Which of 12 crystals that contain titanium has an effective electron mass of 0.87 mₑ, within 0.04 mₑ? Candidates are calculated one by one with PBE in VASP 6.6.1.

For each candidate, band gap is already known from earlier calculations:

| candidate | band gap (eV) |
|---|---|
| Ba2Zr2TiPbO9 (P3m1) | 2.557 |
| Ti3GeO8 (Cmmm) | 1.469 |
| TiPbS3 (Amm2) | 0.609 |
| La2TiRuO6 (R-3) | 0.903 |
| TiSi2SnO8 (Pmmn) | 1.763 |
| Zr2TiSiO8 (I-4m2) | 3.505 |
| SrZrTiPbO6 (F-43m) | 2.456 |
| Sr3ZrTi2O9 (P4/mmm) | 1.758 |
| HfTiPb2O6 (R3m) | 2.612 |
| Ti2Pt2SiGe (R3m) | 0.873 |
| ZrTiN2O (Cc) | 1.657 |
| TiHgN2 (P3m1) | 1.107 |

The choice follows a trend seen before in crystals that contain titanium. A larger band gap there mostly means a larger effective electron mass.

1. Run 1, TiSi2SnO8: 1.61 mₑ.
2. This is too high, so a crystal with a smaller band gap comes next: TiPbS3, whose band gap is 0.609 eV. It gives 0.66 mₑ.
3. A straight line through the last two results puts the target at a band gap of about 0.864 eV. Closest remaining: Ti2Pt2SiGe (0.873 eV), giving 0.57 mₑ.
4. Ti2Pt2SiGe goes the wrong way. Band gap alone does not decide the outcome. Result too low. Next candidate ZrTiN2O, band gap 1.657 eV, larger than before. Result 1.33 mₑ.
5. Line through the last two results: band gap ≈ 1.182 eV. Nearest candidate left is TiHgN2 at 1.107 eV. It gives 0.45 mₑ.
6. The last two points, joined by a straight line, reach the target at band gap ≈ 1.369 eV. Next Ti3GeO8 (1.469 eV): 0.86 mₑ.

This crystal meets the target within tolerance. The search stops here.